The task is to find the strain along [100] under uniaxial stress at which the uniaxial stress of ZrTi2TaSi4 (Cmmm) reaches 1.55 GPa, within 0.20 GPa, using PBEsol calculations in VASP. The available settings were limited to -1, -0.5, +0.5 and +1 %.

A first run is made at +0.5 % and gives 0.77 GPa. With the value too low, the choice of the next setting follows from the fact that more stretching needs more tensile stress. It is +1 %, with a result of 1.54 GPa. With this value inside the tolerance, the search stops after two runs.